Problem: which of 11 films that contain germanium has an ionisation energy of 4.499 eV, within 0.060 eV? We calculate the ionisation energy one candidate at a time, with PBEsol in VASP 6.6.1. Earlier calculations give the band gap of each candidate. The table below lists these values.

| candidate | crystal structure | film | band gap (eV) |
|---|---|---|---|
| SiGe2Sn(010) | Fmm2 | 14.8 Å, H-capped | 0.3 |
| Sc2GeTe2Se2(100) | Imm2 | 8.4 Å | 0.4 |
| Li4SiGeO6(010) | Cm | 4.7 Å | 4.1 |
| Ge2TeSe(11-20) | R3m | 4.1 Å | 0.5 |
| Ag2GeS3(100) | Cmc2_1 | 17.5 Å | 0.9 |
| Si2Ge3Sn(11-20) | P3m1 | 8.1 Å, H-capped | 1.1 |
| Ti2GeO6(001) | C2 | 5.9 Å | 3.4 |
| GeTe(001) | rock salt | 10.7 Å | 0.5 |
| GeSn4Te5(11-20) | R-3m | 4.4 Å | 0.5 |
| Li2GeO3(110) | Cmc2_1 | 9.5 Å | 3.5 |
| Ge2TeS(010) | Cm | 11.9 Å | 0.7 |

For films that contain germanium, earlier results link the band gap to the ionisation energy. A larger band gap mostly comes with a higher ionisation energy. The search follows this trend.

1. The search begins with Ge2TeS(010), which gives 4.800 eV.
2. This is too high. So we choose a crystal with a smaller band gap: SiGe2Sn(010), with 0.3 eV. It gives 4.332 eV.
3. We draw a straight line through the last two results. It reaches the target near a band gap of 0.4 eV. The closest candidate left is Sc2GeTe2Se2(100) (0.4 eV), which gives 4.543 eV.

The crystal Sc2GeTe2Se2(100) satisfies the target of 4.499 eV with 4.543 eV. The search used three runs.